This search looks for a crystal with a Fermi velocity of 5.14 ×10⁵ m/s, within 0.20 ×10⁵ m/s, among 11 crystals with the rock-salt structure. Each candidate is calculated separately with PBE as implemented in Quantum ESPRESSO.

The candidates and their volume per atom, known from earlier calculations, are as follows.

```
candidate  volume per atom (Å³)
SiGe                      18.03
LuTe                      27.39
NiC                        8.41
MoC                       10.38
CuO                        9.54
GaSe                      21.17
LuS                       19.22
GaP                       17.14
PdC                       10.87
LuSe                      22.12
InTe                      30.89
```

Earlier results show that for crystals with the rock-salt structure the Fermi velocity is mostly higher when the volume per atom is larger. The choice of candidates follows this trend.

GaP is calculated first. Its Fermi velocity is 8.04 ×10⁵ m/s. As the result lies above the target, NiC is chosen next for its smaller volume per atom of 8.41 Å³. It yields 5.06 ×10⁵ m/s. This meets the target within the tolerance, and the crystal sought is thus identified.